The goal was to identify which of 11 point defects in crystals that contain scandium has a substitution energy of -0.4 eV to within 0.1 eV. For this purpose, the substitution energy was calculated with r2SCAN in the unnamed code, one candidate after another. The candidates and their change in volume per atom, taken from earlier calculations, are summarised in the following table.

```
candidate    crystal structure                                                             defect  change in volume (%)
ScAlN2                   P-3m1                                         Ti-doped, cell of 48 atoms                  -0.9
Sc2Ge2Te4Se                 Cm                                         Zn-doped, cell of 36 atoms                   0.3
Sc3InB                   Pm-3m                                         Ga-doped, cell of 35 atoms                   3.2
YScInN3                   Imm2                                         Sn-doped, cell of 54 atoms                  -0.1
ScAlIn2N4                 P2/m  Cd-doped, −1% biaxial strain in the (001) plane, cell of 32 atoms                   0.0
ScZrAgSe4                 Imma                                         Al-doped, cell of 28 atoms                  -1.2
ScZnAlO4                   R3m                                         Si-doped, cell of 28 atoms                   0.5
Sc4Ir7Si6                Im-3m                                         Zr-doped, cell of 34 atoms                   0.2
Sc3InN                   Pm-3m                                         Pb-doped, cell of 35 atoms                   0.1
Sc2GaInO6                   R3                                         Cd-doped, cell of 40 atoms                   2.5
SrSc2O4                   Cmcm                                          Y-doped, cell of 42 atoms                  -1.3
```

Earlier results for point defects in crystals that contain scandium show that those with a larger change in volume per atom mostly also have a higher substitution energy, and this trend guided the choice among the candidates. We began with Sn-doped YScInN3, for which the calculation yields 1.3 eV. This is above the target, so we turned to a crystal with a smaller change in volume per atom, namely Y-doped SrSc2O4 (-1.3 %), which gives -0.4 eV. Y-doped SrSc2O4 meets the target with -0.4 eV, after two runs in total.